Lattice parameter c of LiO (P6_3/mmc) and the share of O replaced by S required for a given value

Which share of O replaced by S gives LiO (P6_3/mmc) a lattice parameter c of 8.15 Å, to a tolerance of 0.10 Å? Runs with PBE in VASP 6.6.1 settle the question. The available runs are limited to the settings 0, 25, 50, 75 and 100 %.

The initial run is made at 100 % and gives 9.59 Å. At the extreme setting used first, the value was too high. This leaves only the settings on one side to be tried. The run at 50 % gives 8.69 Å. Linear estimation from the last two runs suggests 20 %. Taking the nearest available setting, 25 %, one obtains 8.14 Å. This falls within the tolerance of the target, so the search ends.